## Finding the strain along [0001] under uniaxial stress that gives SiC (R3m) a chosen uniaxial stress

For SiC (R3m), I searched for the strain along [0001] under uniaxial stress that gives a uniaxial stress of -10.981 GPa within 1.000 GPa, using calculations with PET-OMat-S in UPET 0.3.1. My calculations are limited to the settings -2, -1, +1 and +2 %.

I began with a run at +1 %, which gave 5.095 GPa.

The value so far was too high. Since more stretching needs more tensile stress, I moved to -2 %, which gave -10.929 GPa. Because this result is within the tolerance of the target, I did not need any further runs.